Here is the question. Which of these 9 point defects in crystals that contain indium has a change in volume per atom of 1.09 %, within 0.06 %? We calculate the change in volume per atom one candidate at a time, with GFN1-xTB in tblite.

First, the known values. Earlier calculations give each candidate's distance to the site's neighbours, as listed here.

```
candidate    crystal structure                      defect  mean distance to neighbours (Å)
Al3In2As3P2                R3m   S-doped, cell of 30 atoms                            2.398
Al2GaInP4                   Pm  Pb-doped, cell of 32 atoms                            2.679
Ga2In2AsP3                 R3m  Si-doped, cell of 32 atoms                            2.297
Ga3In2P5                  Imm2  As-doped, cell of 30 atoms                            2.479
GaIn5P6                   P3m1                    6.67% Sn                            2.521
AlIn2P3                   P3m1  As-doped, cell of 24 atoms                            2.628
Al2GaIn2P5                 R3m   S-doped, cell of 30 atoms                            2.501
In6As5N                   P31m  Sn-doped, cell of 36 atoms                            2.150
Ga5InP6                   P3m1                      20% Zn                            2.539
```

We can lean on earlier results for point defects in crystals that contain indium. In those, the change in volume per atom is mostly larger where the distance to the site's neighbours is larger. So we pick candidates with that in mind. Take As-doped Ga3In2P5 first. It gives 0.13 %. That is too low. So we want a crystal whose distance to the site's neighbours is larger. We take As-doped AlIn2P3, with a distance to the site's neighbours of 2.628 Å. It gives 0.10 %. The result for As-doped AlIn2P3 moved away from the target. That goes against the rule of thumb. So the distance to the site's neighbours is not all that matters. We fell short. So we pick Pb-doped Al2GaInP4, which has a larger distance to the site's neighbours of 2.679 Å. The result is 1.13 %. That result falls inside the tolerance. The search ends here with this crystal, after three runs.